The task is to find the strain along [001] under uniaxial stress that brings the minimum direct gap of WSnO5 (Pm) to 0.81 eV, within 0.01 eV. Each run is a calculation with PBEsol in GPAW 26.7.0. The calculations are limited to the settings 0, +1.2, +2.4 and +3.6 %.

We begin at 0 %. The result is 0.86 eV. The first setting lies at the end of the range. Its value is too high. So the search continues on the one side that is left, with +2.4 %. This gives 0.78 eV. We draw a straight line through the last two results. It meets the target near +1.5 %. We run at +1.2 %, the closest setting, and get 0.82 eV. The result agrees with the target 0.81 eV within the tolerance. We stop after three runs.